Among 12 crystals that contain sulfur, the aim was to find one with a minimum direct gap of 3.2 eV within 0.1 eV. The minimum direct gap was calculated for one candidate at a time with PW91 in PySCF. These calculations were performed on structures previously relaxed with PBEsol. The search was guided by the known mean atomic mass of each candidate, given in the table below.

```
candidate	structure	mean atomic mass (u)
CaS	rock salt	36.1
InS	Pnnm	73.4
PbS	rock salt	119.6
CdS	wurtzite	72.2
Cd4Te2SeS	Pm	102.0
AlBiS3	R3c	66.4
In2TeS	Pmn2_1	97.3
ZrS2	P4_2/nmc	51.8
Zn3CdS4	P3m1	54.6
Tl3AsSe2S	Cm	125.4
Pb6SeS5	C2/m	123.5
GaBiS3	R3c	75.0
```

Earlier results for crystals that contain sulfur had shown a tendency for those with a higher mean atomic mass to have a smaller minimum direct gap, and the search made use of this.

1. The search began with GaBiS3, which gave 0.9 eV.
2. The result was too low, so a crystal with a lower mean atomic mass was chosen next: ZrS2, with a mean atomic mass of 51.8 u. It gave 0.9 eV.
3. The next candidate, CaS, was chosen for its lower mean atomic mass of 36.1 u, because the previous value was too low. It gave 3.2 eV.

This crystal met the requirement, and the search ended after three runs.